Using PET-MAD-S 1.6 in UPET 0.3.1, we calculate the surface energy of 10 films with (11-20) faces one by one until we find a value within 0.09 J/m² of 3.37 J/m².

Previous calculations provide the mean nearest-neighbour distance for every candidate:

| candidate | crystal structure | film | mean nearest-neighbour distance (Å) |
|---|---|---|---|
| PtTeSe(11-20) | P3m1 | 9.8 Å | 2.5071 |
| HgSe(11-20) | wurtzite | 8.7 Å | 2.5957 |
| In2SbP(11-20) | R3m | 8.8 Å | 2.6090 |
| HfTiCN(11-20) | R3m | 6.3 Å | 2.0284 |
| Sr2NF(11-20) | R-3m | 7.6 Å | 2.4295 |
| TiNbAlC(11-20) | P-3m1 | 4.6 Å | 2.2258 |
| ZrTiN2(11-20) | P-6m2 | 9.1 Å | 2.1018 |
| GaAlP2(11-20) | R3m | 3.9 Å | 2.2874 |
| ZnSnSbAs(11-20) | R3m | 8.5 Å | 2.5593 |
| ZnCdSe2(11-20) | P3m1 | 8.2 Å | 2.4593 |

In earlier results for films with (11-20) faces, candidates with a larger mean nearest-neighbour distance mostly showed a lower surface energy. That trend guides the selection here.

1. We start with TiNbAlC(11-20). It gives 2.67 J/m².
2. The result falls short, so we pick ZrTiN2(11-20), with a smaller mean nearest-neighbour distance of 2.1018 Å. Its result is 2.57 J/m².
3. The rule of thumb failed for ZrTiN2(11-20), whose result moved away from the target. Mean nearest-neighbour distance is only part of the picture, and the search goes on. To bring the value up toward the target, we try a smaller mean nearest-neighbour distance. HfTiCN(11-20), at 2.0284 Å, gives 3.39 J/m².

This crystal meets the target of 3.37 J/m² within the tolerance, so it is the one we were looking for, found after three runs.